Goal: find the pressure that gives InNi2 (P6_3/mmc) a lattice parameter c of 5.1919 Å, to within 0.0050 Å. Method: PBE in VASP. Only 0, 2, 4 and 6 GPa can be used as settings.

Starting at 2 GPa gives 5.2282 Å. The current result is too high. We know that pressure usually shortens the lattice parameters. So we move to 4 GPa. The result there is 5.2020 Å. That moved toward the target but did not reach it. We continue to 6 GPa, which gives 5.1776 Å. Result: no setting works. 4 GPa and 6 GPa sit next to each other and bracket 5.1919 Å. Neither is close enough. The nearest is 4 GPa at 5.2020 Å. Interpolating linearly between them gives about 4.8 GPa.